Find the biaxial strain in the (11-20) plane at which Ti3SiC2 (P6_3/mmc) has a mean nearest-neighbour distance of 2.2192 Å, within 0.0010 Å. The runs use PBE in VASP. Runs are possible only at -0.75, 0, +0.75 and +1.5 %.

Run 1, at −0.75 %, gives 2.1970 Å.

With the value too low and given that stretching a crystal usually moves its atoms apart, the search moves to 0 %. Result: 2.2105 Å.

The last two runs, joined by a straight line, meet the target at about +0.48 %. At +0.75 %, the nearest setting, the result is 2.2147 Å.

Drawing a straight line through the last two points puts the target near +1.55 %. We run the nearest setting, +1.5 %, and get 2.2190 Å.

Close enough to 2.2192 Å, within the tolerance. Done.